An effective electron mass of 0.360 mₑ, within 0.030 mₑ, is the target for a search among 11 crystals that contain aluminium. Each candidate is calculated in turn with r2SCAN in VASP 6.6.1.

Values of band gap from earlier calculations are available for all candidates. They are given below.

```
candidate	structure	band gap (eV)
Y6ScAlN8	R-3m	0.604
AlGaCu2Te4	I-4	0.964
Al3GaSb2As2	P3m1	0.364
Lu2AlGaO6	Cm	3.841
YAlO3	Imma	4.949
La2AlInO6	R-3	4.904
Sc4AlIn2N7	I4mm	0.519
Al8In2Sb5P5	Cm	0.747
AlIn5As6	Cm	0.397
AlGaIn3As5	R3m	0.323
AlGa6Sb7	Imm2	0.575
```

A trend is known from earlier results for crystals that contain aluminium: a larger band gap mostly goes with a larger effective electron mass. It is applied here to guide the choice.

1. Calculation of the first candidate, Y6ScAlN8, yields 0.260 mₑ.
2. As the last value lies below the target, AlGaCu2Te4, with a larger band gap of 0.964 eV, follows. It yields 0.231 mₑ.
3. Contrary to the rule of thumb, the value for AlGaCu2Te4 lies further from the target. The band gap is therefore not the only factor, and the search goes on. A larger band gap is sought because the last value is too low. The candidate La2AlInO6 (4.904 eV) is taken and gives 0.944 mₑ.
4. As the last value lies above the target, Lu2AlGaO6, with a smaller band gap of 3.841 eV, follows. It yields 0.375 mₑ.

This result is close enough to 0.360 mₑ, and the crystal is taken as the one sought. In total, four runs were made.